What biaxial strain in the (11-20) plane gives Ir (hcp) the wanted density

I want the biaxial strain in the (11-20) plane at which Ir (hcp) has a density of 22.0 g/cm³, to within 0.1 g/cm³. The runs are HSE06 calculations in the unnamed plane-wave code. The settings available to me are 0, +1.2, +2.4 and +3.6 %, and no others.

First run at 0 %: 22.7 g/cm³.

Stretching a crystal usually lowers its density. With the current value too high, that points me to +1.2 %, and the run there gives 22.4 g/cm³.

From a straight line through the last two runs the target should lie at about +2.8 %. At +2.4 %, the closest I can use, I get 22.0 g/cm³.

This is close enough to 22.0 g/cm³, and the search ends.

I list the runs above again in the table, in the order in which they were made.

```
strain (%)	density (g/cm³)
0	22.7
1.2	22.4
2.4	22.0
```